**Locating a crystal of required Fermi velocity among crystals that contain thallium**

Which of 9 crystals that contain thallium has a Fermi velocity of 9.46 ×10⁵ m/s, within 0.20 ×10⁵ m/s? The Fermi velocity is calculated with LDA in SIESTA, one candidate at a time.

The table below gives the volume per atom of every candidate, taken from earlier calculations.

```
candidate         volume per atom (Å³)
InTlBi2 (P4/mmm)                28.827
InTlSb2 (P4/mmm)                27.372
TlBAsP (R3m)                    19.552
TiTlSeO (Pmm2)                  21.490
InTlAs2 (P4/mmm)                23.849
TlBi (R-3m)                     29.211
TlBi (CsCl type)                28.938
InTlP2 (P4/mmm)                 22.249
HfTlIrRu (F-43m)                16.490
```

For crystals that contain thallium, earlier results indicate that a larger volume per atom mostly goes with a higher Fermi velocity. The search uses this relation.

For HfTlIrRu, chosen first, the result is 4.08 ×10⁵ m/s. The last value is too low. Choosing a larger volume per atom leads to InTlSb2, with a volume per atom of 27.372 Å³, which gives 8.53 ×10⁵ m/s. A candidate with a larger volume per atom should bring the value up. The next one is TlBi (CsCl type), whose volume per atom is 28.938 Å³, and it gives 10.96 ×10⁵ m/s. A straight line through the last two results puts the target at a volume per atom of about 27.971 Å³. Of the remaining candidates, InTlBi2 comes nearest (28.827 Å³) and gives 9.33 ×10⁵ m/s. The search ends with InTlBi2, which gives 9.33 ×10⁵ m/s, close enough to 9.46 ×10⁵ m/s. This took four runs.